**Screening crystals that contain gold for a wanted minimum direct gap**

Using HSE06 in VASP, we calculate the minimum direct gap of 10 crystals that contain gold one by one until one comes within 0.1 eV of 2.5 eV. From previous calculations, we already know the mean nearest-neighbour distance of every candidate. They are listed below.

\begin{tabular}{lrr}
\hline
candidate & structure & mean nearest-neighbour distance (Å) \\
\hline
Sr2AuAs & Heusler & 3.31 \\
ScAuS2 & R-3m & 2.36 \\
Ba2AuAs & Heusler & 3.46 \\
In3AuP2Te2 & P-4m2 & 2.63 \\
CdAgAuSiSe4 & I-4 & 2.43 \\
Au2Se & Pn-3m & 2.41 \\
LaAlAu2O4 & C2/m & 2.00 \\
GaAuTe2 & I-42d & 2.67 \\
LaAuSe2 & Pnnm & 2.59 \\
Ga2Au2TeS3 & C2 & 2.37 \\
\hline
\end{tabular}

Earlier results for crystals that contain gold show that those with a larger mean nearest-neighbour distance mostly have a smaller minimum direct gap. We use that to pick the next candidate.

Starting with Ba2AuAs, we get 1.3 eV. The result is below the target, so we move to a smaller mean nearest-neighbour distance and try In3AuP2Te2, at 2.63 Å. It gives 0.2 eV. In3AuP2Te2 does not follow the rule of thumb: its result moved away from the target. So the mean nearest-neighbour distance is not everything, and we continue. To bring the value up, we choose a crystal with a smaller mean nearest-neighbour distance, namely LaAlAu2O4 (2.00 Å). The result is 2.5 eV. This crystal meets the target of 2.5 eV within the tolerance, and the search ends.